### Identification of a crystal with a specified Debye temperature among crystals of space group Pm

From a set of 10 crystals of space group Pm, a crystal with a Debye temperature of 233.8 K, within 20.0 K, is to be found by successive PET-OMAD-S calculations with UPET 0.3.1.

Values of the volume per atom from earlier calculations are given below for all candidates.

```
candidate    volume per atom (Å³)
TiPt3Si4                    14.98
NbZn2BiN4                   13.07
Sc4AlGa3N8                  12.42
Al3InP4                     21.60
Al3InN4                     11.62
Al3InAs4                    24.11
Li6CrSiO8                   10.22
AlIn5Sb4As2                 31.42
Si8GeC7                     11.39
Hg2Pb6Se5S3                 27.06
```

In previous results for crystals of space group Pm, the volume per atom and the Debye temperature tend to move in opposite directions, so a larger volume per atom is taken to indicate a lower Debye temperature when candidates are selected.

Calculation of the first candidate, Sc4AlGa3N8, gives 454.9 K. The value exceeds the target, so a candidate with a larger volume per atom is chosen. For Al3InP4 (21.60 Å³), 417.3 K is obtained. The result lies above the target, and the next candidate is therefore Hg2Pb6Se5S3, whose volume per atom is larger at 27.06 Å³. A value of 156.2 K is obtained. Linear estimation based on the last two results indicates a volume per atom of roughly 25.44 Å³. The candidate nearest to this, Al3InAs4 at 24.11 Å³, results in 316.1 K. The search was concluded without a match. Based on the results obtained and the selection rule applied, the sought crystal is expected to have a volume per atom between 24.11 Å³ and 27.06 Å³, but no untried candidate falls within this interval. The closest result, 156.2 K, was obtained for Hg2Pb6Se5S3.